The question is which of 8 crystals that contain tin has a band gap of 3.0 eV, within 0.1 eV. I calculate the band gap with r2SCAN in VASP, one candidate at a time. The structures come from an earlier relaxation with PBE, not with the method used here.

For each candidate, the mean atomic mass is already known. The table gives it.

| candidate | structure | mean atomic mass (u) |
|---|---|---|
| VInSnC | P3m1 | 74.12 |
| Si3Sn | P3m1 | 50.74 |
| VRe2Sn | Ama2 | 135.52 |
| Sr2TaSnO6 | P4/mmm | 57.09 |
| SnSiO4 | F222 | 35.13 |
| ScCr5Sn2C2 | I4/mmm | 56.64 |
| Mg3SnPb2Se3S3 | Cm | 78.26 |
| CdSiGeSnO7 | P1 | 40.35 |

Earlier results for crystals that contain tin show that those with a higher mean atomic mass mostly have a smaller band gap, and I use that to guide the choice.

First comes Mg3SnPb2Se3S3. Its band gap is 1.0 eV. Since the result lies below the target, I pick SnSiO4, whose mean atomic mass is lower at 35.13 u. It gives 3.0 eV. That does it: SnSiO4 gives 3.0 eV, within range of 3.0 eV.